On the choice of strain along [001] under uniaxial stress that gives LaBO3 (P2_1/m) a desired volume per atom

We ask what strain along [001] under uniaxial stress brings the volume per atom of LaBO3 (P2_1/m) to 12.87 Å³, allowing a deviation of 0.01 Å³. The answer is sought through calculations with PBE+D3 in SIESTA. Only the settings -2, -1, 0, +1 and +2 % are open to calculation, which means that the value in question has to be located within this fixed set.

At +2 %, the starting point, the result is 13.01 Å³. It is known that stretching a crystal usually gives it more volume. With the current value too high, this fixes the side on which the search must continue, and the run with 0 % returned 12.87 Å³. The result falls within the tolerance of the target, and the search is complete after two runs.